### Finding the biaxial strain in the (001) plane that gives BaSrHf2O6 (P4/mmm) a chosen density

For BaSrHf2O6 (P4/mmm), we look for the biaxial strain in the (001) plane at which the density equals 8.216 g/cm³ within 0.030 g/cm³. Each run uses PBEsol in VASP. We can run the calculation only at -1.5, 0, +1.5 and +3 %.

The search opens with a run at +3 %. It yields 7.653 g/cm³. So far the value is too low. Given that stretching a crystal usually lowers its density, the search turns to 0 %, where the calculation yields 8.020 g/cm³. A straight line through the last two runs reaches the target at about −1.6 %. The nearest available setting is −1.5 %, and it gives 8.207 g/cm³. The value falls within the tolerance, which concludes the search.